## Finding a crystal with a wanted density of states near the Fermi level among crystals that contain ruthenium

The task is to pick from 9 crystals that contain ruthenium the one whose density of states near the Fermi level is 0.648 states/eV per atom, to within 0.030 states/eV per atom. Each candidate in turn is calculated with PBEsol, using FLEUR.

The candidates and their known mean atomic mass are as follows.

| candidate | mean atomic mass (u) |
|---|---|
| NiRu2 (P4/nmm) | 86.94 |
| GaRu (CsCl type) | 85.40 |
| CoRuSn4 (P4/mmm) | 105.81 |
| TiRuGe (P4/nmm) | 73.86 |
| CoNiRu2 (P3m1) | 79.94 |
| Ta3Ru2 (P4/mmm) | 149.00 |
| Sr2HfRuO6 (C2/m) | 55.08 |
| FeRuBi2O6 (R3) | 67.09 |
| Ta3AlRu2 (P4/mmm) | 128.66 |

For crystals that contain ruthenium, earlier results show that a higher mean atomic mass mostly goes with a higher density of states near the Fermi level. This guides the choice.

The first calculation, for Sr2HfRuO6, gives a density of states near the Fermi level of 0.266 states/eV per atom.

Since the value is too low, the next candidate has a higher mean atomic mass. That is NiRu2, with 86.94 u. Its result is 1.229 states/eV per atom.

Assuming a straight line through the last two results, the target lies at a mean atomic mass of about 67.72 u. We pick FeRuBi2O6, whose mean atomic mass of 67.09 u is closest, and get 0.643 states/eV per atom.

This crystal fits. No further candidate is needed.